The target is a minimum direct gap of 4.049 eV, within 0.100 eV, among 13 crystals that contain oxygen. Calculations with r2SCAN in Quantum ESPRESSO were done for one candidate at a time. The crystal structures had already been relaxed with LDA before these calculations were done.

For each candidate, the known mean atomic mass is shown in the table below.

| candidate | structure | mean atomic mass (u) |
|---|---|---|
| YAlO3 | R-3 | 32.78 |
| SiO2 | rutile | 20.03 |
| LaAlO3 | cubic perovskite | 42.78 |
| BaTiO3 | P4mm | 46.64 |
| MgO | rock salt | 20.15 |
| Si2CO6 | C2 | 18.24 |
| Zr2HfO6 | Immm | 50.77 |
| ScAlO3 | R-3 | 23.99 |
| MgO | Pm-3n | 20.15 |
| LiLaTi2O6 | Pmm2 | 33.76 |
| ZrTi3O8 | C2/m | 30.23 |
| KNO3 | Pnma | 20.22 |
| Ta3VO10 | Pm | 53.84 |

For crystals that contain oxygen, earlier results suggest that a higher mean atomic mass usually goes with a smaller minimum direct gap. This trend helped to decide which candidate to try next.

1. The search started with Si2CO6, giving a minimum direct gap of 7.258 eV.
2. Since the result is too high, I moved to LaAlO3, whose mean atomic mass is higher at 42.78 u, and this gives 4.074 eV.

As this falls within the tolerance, this crystal is the one sought, and no further crystals were examined.